Adjusting uniaxial strain along z to reach a target volume per atom in ScAl3 (Cu3Au type)

Calculations at the PBEsol level in the unnamed code are used here to find at which uniaxial strain along z the volume per atom of ScAl3 (Cu3Au type) equals 16.91 Å³, within 0.03 Å³. The available settings are 0, +0.6, +1.2, +1.8, +2.4 and +3 %, and runs at settings in between are not possible.

At +1.2 %, the first result is 17.09 Å³.
So far the result is too high. It is known that stretching a crystal usually gives it more volume. Following this, the search moves to 0 % and obtains 16.89 Å³.
That is close enough to 16.91 Å³, and the search stops after two runs.